The question is at which pressure the lattice parameter a of PbF2 (fluorite) reaches 5.704 Å, within 0.020 Å. I answered it with PET-OMAD-S calculations in UPET. Only the following settings are available for the runs: 0, 5, 10, 15 and 20 GPa.

Starting at 15 GPa, the run gives 5.620 Å.

At this point the result is too low. The physics helps here: pressure usually shortens the lattice parameters. So 5 GPa is the sensible next step, and it returns 5.782 Å.

Fitting a straight line to the last two runs suggests 9.8 GPa. The closest setting on offer is 10 GPa, and the result is 5.693 Å.

That meets the target within the tolerance, and the search ends here.

The table below lists every run from above in the order it was carried out.

```
pressure (GPa)	a (Å)
15	5.620
5	5.782
10	5.693
```